### Matching a set value of band gap in a screen of crystals of three elements

The question addressed was which of 10 crystals of three elements attains a band gap of 5.58 eV, within 0.09 eV. The band gap was calculated successively for single candidates, using LDA+U with SIESTA. Prior to these calculations, the structures were relaxed with PBEsol.

Known values of the mean atomic mass for the candidates are listed as follows.

| candidate | structure | mean atomic mass (u) |
|---|---|---|
| CuCrO2 | C2/m | 36.88 |
| Cu4SeO | P-43m | 58.19 |
| BaMnO3 | P6_3cm | 48.05 |
| MgV2O6 | C2/m | 24.69 |
| MnCuO2 | P-1 | 37.62 |
| Ca3VSe4 | Pm-3m | 60.88 |
| MgSO4 | Cmcm | 20.06 |
| MnCO3 | R-3c | 22.99 |
| Ni3P2O8 | P2_1/c | 28.16 |
| HfGeO4 | Pmn2_1 | 52.52 |

For crystals of three elements, it was found earlier that the band gap is mostly smaller where the mean atomic mass is higher. This trend is used in selecting candidates. The first candidate was Ca3VSe4, for which a band gap of 1.97 eV was obtained. A result below the target was obtained, so MgSO4 was selected, having a lower mean atomic mass of 20.06 u. The calculation gave 5.56 eV. The target of 5.58 eV is thus met within the tolerance, and the search is concluded after two runs.